Question: at which strain along [111] under uniaxial stress does the minimum direct gap of Si3SnC4 (P-43m) reach 2.338 eV, within 0.010 eV? Answered by calculations with HSE06@PBE in GPAW 26.7.0. Geometries come from an earlier relaxation with LDA. Only the following settings are open for runs: -3.6, -2.4, -1.2 and 0 %.

Starting at 0 %, the result is 2.553 eV. The starting setting was the end of the available range, and its value was too high. The search can move in one direction only. Next: -2.4 %, giving 2.418 eV. A straight line through the last two runs reaches the target at about -3.8 %. Nearest available setting -3.6 %: 2.336 eV. That meets the target 2.338 eV within tolerance. Search stopped after three runs.